Tuning the density of HfO2 (rutile) by biaxial strain in the (001) plane

The aim is to find the biaxial strain in the (001) plane at which the density of HfO2 (rutile) reaches 9.24 g/cm³, within 0.02 g/cm³. This is determined with rSCAN calculations in VASP 6.6.1. Runs are available at -0.8, 0, +0.8 and +1.6 % and at no intermediate or further settings.

At 0 %, the first calculation gives 9.43 g/cm³. It is known that stretching a crystal usually lowers its density. With the current value too high, this points to +1.6 % as the next setting. The run gave 9.23 g/cm³.

This meets the target within the tolerance. The search stops here, with two runs made in total. The interpolated setting that gives exactly 9.24 g/cm³ is about +1.520 %.